### The band gap of crystals of space group P4mm and the choice of a crystal

We now seek, among 8 crystals of space group P4mm, a crystal with a band gap of 3.4 eV, allowing 0.1 eV. The band gap is obtained with SCAN in VASP 6.6.1 for one candidate after another.

What we know in advance is the mean atomic mass of each candidate, shown in the table below.

| candidate | mean atomic mass (u) |
|---|---|
| Hf2CdAg | 144.31 |
| TaWSi2Ge2 | 94.37 |
| NaNbO3 | 32.78 |
| MgTiO3 | 24.03 |
| AgNbO3 | 49.75 |
| CaHfO3 | 53.31 |
| InCuSn | 99.03 |
| TiAlCoPt | 82.22 |

For crystals of space group P4mm, previous results indicate that the mean atomic mass and the band gap tend to move in opposite directions, those with a higher mean atomic mass mostly having a smaller band gap. We use this to pick candidates.

Starting with AgNbO3, we find a band gap of 1.7 eV. The result lies below the target. We therefore turn to a crystal with a lower mean atomic mass, namely MgTiO3 (24.03 u), and obtain 3.4 eV. This crystal is therefore the one we were looking for.